Screening films that contain zinc by band gap

Using PBEsol in GPAW 26.7.0, the band gap was calculated for one candidate at a time, to find which of 10 films that contain zinc reaches 1.485 eV, within 0.100 eV. Earlier calculations give the following values of mean nearest-neighbour distance for the candidates.

<table>
<tr><th>candidate</th><th>crystal structure</th><th>film</th><th>mean nearest-neighbour distance (Å)</th></tr>
<tr><td>BaSrZnAs2(11-20)</td><td>P3m1</td><td>4.4 Å</td><td>2.7187</td></tr>
<tr><td>MgZn3S4(11-20)</td><td>P3m1</td><td>3.8 Å</td><td>2.2585</td></tr>
<tr><td>BaZn2P2(101)</td><td>I4/mmm</td><td>7.6 Å</td><td>2.5460</td></tr>
<tr><td>HgZnTe2(11-20)</td><td>R3m</td><td>8.9 Å</td><td>2.6402</td></tr>
<tr><td>ZnCu6(100)</td><td>C2/m</td><td>10.3 Å</td><td>2.4944</td></tr>
<tr><td>ZnS(110)</td><td>zinc blende</td><td>3.8 Å</td><td>2.2385</td></tr>
<tr><td>ZnHgSeS(11-20)</td><td>P3m1</td><td>4.0 Å</td><td>2.3381</td></tr>
<tr><td>K4ZnAsP(11-20)</td><td>R3m</td><td>8.5 Å</td><td>2.7740</td></tr>
<tr><td>Zn5HgTe6(010)</td><td>Cm</td><td>6.5 Å</td><td>2.6038</td></tr>
<tr><td>SrZn2P2(11-20)</td><td>P-3m1</td><td>4.0 Å</td><td>2.4616</td></tr>
</table>

Earlier results for films that contain zinc show that those with a larger mean nearest-neighbour distance mostly have a smaller band gap. This guides the choice of the next candidate. First in line is BaZn2P2(101). Its band gap is 0.659 eV. That is too low, so a crystal with a smaller mean nearest-neighbour distance comes next: SrZn2P2(11-20), with a mean nearest-neighbour distance of 2.4616 Å. It gives 1.513 eV. This crystal meets the target of 1.485 eV and is the one we wanted. The search took two runs.